A mean nearest-neighbour distance of 2.5252 Å, within 0.0010 Å, was sought for CdHgS2 (P3m1) by varying the biaxial strain in the (0001) plane. All runs were performed with LDA in SIESTA 5.4.2. Only the values -1.2, 0, +1.2 and +2.4 % can be sampled in the calculations.

Initially, a value of 2.5066 Å was obtained at 0 %. The result up to this point was too low. This, together with the fact that stretching a crystal usually moves its atoms apart, led to +2.4 % being calculated next, and 2.5258 Å was obtained. With this, the target was reached to within the tolerance after two runs in total.